Our goal is a minimum direct gap of 2.310 eV, within 0.100 eV, and the candidates are 13 crystals of space group P-3m1. Each is calculated separately with PBEsol using VASP. From earlier calculations, we know the formation energy of each candidate. The values are collected in the table below.

| candidate | formation energy (eV/atom) |
|---|---|
| GaAu2BiO4 | -0.8356 |
| Li2InRhO4 | -1.4161 |
| AlGa3Cu4O8 | -1.5873 |
| AlGa2InO6 | -2.0827 |
| MoTe2O9 | -1.1894 |
| LaYSc2O6 | -3.5873 |
| SrAl2C2 | -0.1330 |
| HfSn2O6 | -2.2361 |
| Sr2CaO3 | -2.8876 |
| SrCa2Se3 | -2.0445 |
| La2SO2 | -3.2494 |
| YGa5N6 | -0.3821 |
| Sr2MgS3 | -1.8974 |

The choice of candidates is guided by what earlier results show for crystals of space group P-3m1, namely that those with a higher formation energy mostly have a smaller minimum direct gap. The search begins with SrAl2C2, which yields 1.294 eV. Being below the target, the result points toward a lower formation energy, so we calculate MoTe2O9 (-1.1894 eV/atom) and find 0.670 eV. Contrary to the rule of thumb, MoTe2O9 takes us further from the target. The formation energy evidently does not decide everything, and we carry on. Since the value lies below the target, we turn to a crystal with a lower formation energy, namely Sr2CaO3 with -2.8876 eV/atom, and obtain 3.374 eV. A linear estimate from the last two results places the target at a formation energy of roughly -2.2194 eV/atom. Among those left, HfSn2O6, with -2.2361 eV/atom, is nearest, and its result is 2.286 eV. Because this result meets the target of 2.310 eV within the tolerance, this crystal is the one the search was after.